Which biaxial strain in the (0001) plane gives Zn6SeS5 (P3m1) a band gap of 1.53 eV, within 0.01 eV, is the question here, and calculations with PBEsol in VASP 6.6.1 settle it. Only the settings -3, -2, -1 and 0 % enter the calculations, so the answer must come from among them.

We begin at -3 % and obtain 1.45 eV.

Because the opening run already sits at the end of the range and falls short of the target, the search can only continue in one direction. The next run uses -1 % and yields 1.53 eV.

With this result inside the tolerance, the search concludes.